Volume per atom of Si2Ge3Sn (Imm2) as a function of strain along [001] under uniaxial stress

For Si2Ge3Sn (Imm2), the strain along [001] under uniaxial stress is varied until the volume per atom reaches 24.48 Å³, within 0.01 Å³. Each value comes from optB88-vdW in VASP. The calculations can be run at -1, -0.5, 0, +0.5 and +1 % and at no other settings.

A first run at +1 % yields 24.65 Å³. The current result is too high, and stretching a crystal usually gives it more volume. The search therefore moves to 0 % and obtains 24.53 Å³. From a linear estimate the target lies at about −0.42 %. Running at the nearest setting, −0.5 %, yields 24.48 Å³. With this result inside the tolerance, the search is complete.